The task is to find the biaxial strain in the (001) plane at which Zr2SiGeS2 (P-4m2) has a volume per atom of 16.711 Å³, within 0.040 Å³. The calculations use PBEsol in Quantum ESPRESSO 7.5. The available settings are limited to -1.6, -0.8, 0, +0.8 and +1.6 %.

The first run, at 0 %, gives 16.878 Å³. So far the value is too high. It is known that stretching a crystal usually gives it more volume. This points to −1.6 % as the next setting. The result is 16.505 Å³. A linear estimate from the last two runs puts the target at about −0.72 %. The closest setting on offer is −0.8 %. It gives 16.688 Å³. The result is close enough to the target. No further runs are needed.